Which of these 12 crystals that contain mercury reaches an elastic constant C12 of 153.64 GPa within 5.00 GPa? Running them in turn with PBE in VASP 6.6.1.

Below is the volume per atom for every candidate, taken from earlier calculations.

| candidate | volume per atom (Å³) |
|---|---|
| Hg5Te3Se2 (I-4m2) | 34.418 |
| Cd2HgSe2S (I-4m2) | 28.851 |
| HgReO3 (cubic perovskite) | 12.428 |
| MgHg2N2 (P-3m1) | 14.687 |
| AuHg (NiAs type) | 23.980 |
| CdHgTeS (P-4m2) | 31.326 |
| HgS (zinc blende) | 27.028 |
| Zn2HgTe2Se (I-4m2) | 29.682 |
| LiHg (CsCl type) | 18.535 |
| YHg (CsCl type) | 25.880 |
| HgAl2Se4 (spinel) | 23.770 |
| TiCo2Hg (Heusler) | 13.957 |

For crystals that contain mercury, a larger volume per atom mostly goes with a lower elastic constant C12. That is from earlier results. We use it to pick the next candidate.

1. First calculation, HgAl2Se4: 54.46 GPa.
2. Under target, so smaller volume per atom next. Candidate HgReO3, volume per atom 12.428 Å³. Result: 158.90 GPa.
3. From the last two results, a straight line points to a volume per atom of about 12.999 Å³. Ran TiCo2Hg (13.957 Å³): 151.93 GPa.

So this crystal meets the target of 153.64 GPa. Search finished after three runs.